A target formation energy: choosing among crystals that contain zinc

The task: among 10 crystals that contain zinc, find one with a formation energy of −0.9644 eV/atom, within 0.0900 eV/atom. Each candidate takes a PBEsol calculation in CP2K 2026.2, run one after another. Earlier calculations give the volume per atom of each candidate:

```
candidate	structure	volume per atom (Å³)
CsZnF3	cubic perovskite	15.054
ZnIn2GeO6	P-6m2	12.231
MgZn2S3	P3m1	20.375
Zn2Si2Sb3As	C2	26.295
CdZnS2	R3m	22.202
LiZnPTe4	I-4	30.630
Zn3Hg3TeSe3S2	P31m	25.666
MgZn3F8	Immm	11.549
ZnSiN2	R3m	10.565
Ti2ZnNi	P4/mmm	14.067
```

Earlier results show a rule for crystals that contain zinc: if the volume per atom is larger, the formation energy is mostly higher too. The choice follows this rule.

Candidate one is Zn2Si2Sb3As, and its formation energy is 0.0395 eV/atom.

Too high. We pick a crystal with a smaller volume per atom, MgZn2S3 (20.375 Å³), and get −0.9876 eV/atom.

That matches −0.9644 eV/atom closely enough, and we have found our crystal.